### Search over biaxial strain in the (110) plane for a target density of Sr2TiNbO6 (P4/mmm)

The question is which biaxial strain in the (110) plane brings the density of Sr2TiNbO6 (P4/mmm) to 5.409 g/cm³ within 0.020 g/cm³. It is answered by runs with PET-OMAD-S in UPET 0.3.1. Results can be obtained at -3, -1.5, 0, +1.5 and +3 % only.

The first run, at 0 %, gives 5.510 g/cm³. So far the value is too high. It is known that stretching a crystal usually lowers its density. This points to +3 % as the next setting. The result is 5.306 g/cm³. A linear estimate from the last two runs puts the target at about +1.5 %. The closest setting on offer is +1.5 %. It gives 5.407 g/cm³. This lies within the tolerance. The search ends after three runs.